At which pressure does the density of YTaO4 (P-4m2) reach 8.501 g/cm³, within 0.010 g/cm³? We answer this with a series of PBEsol calculations in GPAW. Runs were possible at 0, 1.5, 3, 4.5 and 6 GPa and at no other settings, which limits the question to these points.

The first run, at 0 GPa, gives 8.247 g/cm³. The value so far was too low. Because pressure raises the density, the next run used 3 GPa, which gave 8.375 g/cm³.

A linear estimate from the last two runs points to about 6.0 GPa, so we run at 6 GPa, the closest available setting, and obtain 8.495 g/cm³. The value is therefore acceptable, and the search concludes after three runs in total.